Finding the biaxial strain in the (0001) plane that gives CaCN2 (R-3m) its target volume per atom

This part of the work searches over biaxial strain in the (0001) plane for CaCN2 (R-3m) until its volume per atom matches 14.99 Å³ to within 0.02 Å³, using PET-MAD-S 1.6 calculations in UPET 0.3.1. Runs are only possible at -0.75, 0, +0.75 and +1.5 %.

The first run, at +0.75 %, gives 14.82 Å³. So far the result is too low. Since stretching a crystal usually gives it more volume, we moved to +1.5 % next, and that gave 14.98 Å³. We are now within the tolerance of the target, so no further runs are needed. In total the search took two runs.